A target formation energy among crystals of space group Fd-3m

The task is to pick, from 12 crystals of space group Fd-3m, one with a formation energy of -2.564 eV/atom, allowing 0.100 eV/atom either way. The formation energy of each candidate is calculated with LDA in VASP, one at a time. We begin with what earlier calculations tell us: the mean nearest-neighbour distance of every candidate, shown in the table below.

| candidate | mean nearest-neighbour distance (Å) |
|---|---|
| GeO2 | 1.709 |
| K3NaS2 | 3.038 |
| GeSnTe2 | 2.999 |
| PdPt | 2.736 |
| CsW2O6 | 2.066 |
| SnO2 | 1.903 |
| RbW2O6 | 2.063 |
| NaAu3S2 | 2.475 |
| MgZnO2 | 2.087 |
| SnS2 | 2.557 |
| CoRh | 2.562 |
| KSbP2 | 3.010 |

A useful guide here comes from earlier results for crystals of space group Fd-3m. In these, a larger mean nearest-neighbour distance is mostly found together with a higher formation energy, and we chose candidates accordingly.

We start with MgZnO2. Its formation energy is -2.378 eV/atom.

That is too high. The next candidate should have a smaller mean nearest-neighbour distance, so we choose CsW2O6, with 2.066 Å, and obtain -2.523 eV/atom.

This crystal is therefore the one we set out to find, with -2.564 eV/atom as the target, and no further candidates needed checking.